The aim is to locate the strain along [010] under uniaxial stress for which Al2GaB3N6 (Cm) has a mean nearest-neighbour distance of 1.618 Å, accurate to 0.001 Å, and SIESTA calculations at the vdW-DF-C09 level serve this purpose. Calculations are available only at -0.75, 0, +0.75 and +1.5 %, so the answer has to be drawn from these settings.

The search begins at +0.75 %, where the result is 1.624 Å. The result so far was too high, and since stretching a crystal usually moves its atoms apart, the next run used 0 %, which gave 1.622 Å. Since the change so far is in the right sense but too small, the calculation is repeated further along at −0.75 % and yields 1.618 Å. The result is therefore close enough to the target, and the search concluded after three runs.